The search covers 8 crystals of space group P6_3mc. For each candidate, the unnamed code calculates the bulk modulus with PBE. The target is 112 GPa, with a tolerance of 6 GPa.

Each candidate has a mean nearest-neighbour distance from earlier calculations. These values are collected in the following table.

| candidate | mean nearest-neighbour distance (Å) |
|---|---|
| ZnS | 2.357 |
| CdS | 2.566 |
| ScGa2N3 | 1.993 |
| WC | 2.011 |
| TiNbAlC | 2.322 |
| HgS | 2.595 |
| TaSiC2 | 1.970 |
| CdO | 2.222 |

For crystals of space group P6_3mc, earlier results show a trend. Where the mean nearest-neighbour distance is larger, the bulk modulus is mostly lower. The choice of candidates follows this trend.

The first calculation is for TaSiC2. The bulk modulus is 197 GPa. The value exceeds the target. A crystal with a larger mean nearest-neighbour distance is chosen next: TiNbAlC, at 2.322 Å. It gives 159 GPa. Since the value is too high, the next crystal needs a larger mean nearest-neighbour distance. CdS has a mean nearest-neighbour distance of 2.566 Å. Its calculated value is 53 GPa. The linear estimate through the last two points is a mean nearest-neighbour distance of about 2.430 Å. No remaining candidate matches it exactly. ZnS is nearest, at 2.357 Å, and gives 69 GPa. Search outcome: no match. The wanted crystal should have a mean nearest-neighbour distance between 2.322 Å and 2.357 Å, according to the results and the rule that guided the search. The remaining candidates all lie outside this range. Of the crystals computed, ZnS came closest, with 69 GPa.